**Which of the point defects in crystals that contain selenium has the defect formation energy I need**

Which of these 11 point defects in crystals that contain selenium has a defect formation energy of 1.94 eV, within 0.05 eV? I calculated the defect formation energy with PBE+D3(BJ) in Quantum ESPRESSO 7.5, one candidate at a time.

The table below gives the outward shift of the neighbours of each candidate, taken from earlier calculations.

\begin{tabular}{lrrr}
\hline
candidate & crystal structure & defect & mean outward shift of neighbours (Å) \\
\hline
Sb2Se3 & R-3m & Se vacancy (3-fold site), cell of 34 atoms & -0.133 \\
Al4TeSe2S & P3m1 & Se vacancy (site 1 of 2), cell of 31 atoms & -0.225 \\
Bi4Se3 & R-3m & Bi vacancy (next to 6 Se), cell of 27 atoms & 0.052 \\
In2SeS & R3m & S vacancy, cell of 27 atoms & -0.282 \\
SiSe2 & P2\_1/c & Si vacancy (site 1 of 2), cell of 23 atoms & -0.453 \\
Ga2In2TeSe3 & P3m1 & Ga vacancy (site 2 of 2), −3\% biaxial strain in the (0001) plane, cell of 31 atoms & -0.552 \\
In4Se3S & P3m1 & Se-on-In antisite (site 3 of 4), cell of 32 atoms & 0.005 \\
GaIn3Te2Se2 & P3m1 & In-on-Te antisite (next to 3 Ga), cell of 32 atoms & -0.110 \\
SnSeS & P3m1 & S vacancy (site 4 of 4), cell of 35 atoms & 0.074 \\
GaIn3Se4 & P3m1 & Se vacancy (site 3 of 4), cell of 31 atoms & -0.277 \\
InSe & P-6m2 & Se-on-In antisite (site 2 of 2), +2\% biaxial strain in the (0001) plane, cell of 32 atoms & 0.009 \\
\hline
\end{tabular}

I chose the next candidate using a trend from earlier results for point defects in crystals that contain selenium: where the outward shift of the neighbours is larger, the defect formation energy is mostly lower. The first candidate is the Si vacancy in SiSe2, and its defect formation energy comes out as 2.32 eV. To bring the value down I chose the S vacancy in In2SeS, with a larger outward shift of the neighbours (-0.282 Å). It gives 2.56 eV. The S vacancy in In2SeS broke the rule of thumb, moving away from the target, so outward shift of the neighbours is only a rough guide. The search continued. Since the result is above the target, I picked the In-on-Te antisite in GaIn3Te2Se2, with a larger outward shift of the neighbours of -0.110 Å. Its result is 1.91 eV. This crystal is the match, and the search is finished after three runs.